This section determines, by r2SCAN calculations in VASP, the biaxial strain in the (10-10) plane that brings the mean nearest-neighbour distance of WSi2 (P6_222) to 2.5904 Å within 0.0020 Å. The set of permitted settings is restricted to 0, +0.75, +1.5 and +2.25 %.

Run 1: at +2.25 %, result 2.5980 Å. The setting +0.75 % is chosen next, since the value so far is too high and stretching a crystal usually moves its atoms apart. The calculation at +0.75 % gives 2.5777 Å. A straight line through the last two runs reaches the target at about +1.69 %. The nearest available setting is +1.5 %, which gives 2.5900 Å. The result lies within the tolerance, so the search ends here.

All runs described above are listed below in the order in which they were made.

```
strain (%),mean nearest-neighbour distance (Å)
2.25,2.5980
0.75,2.5777
1.5,2.5900
```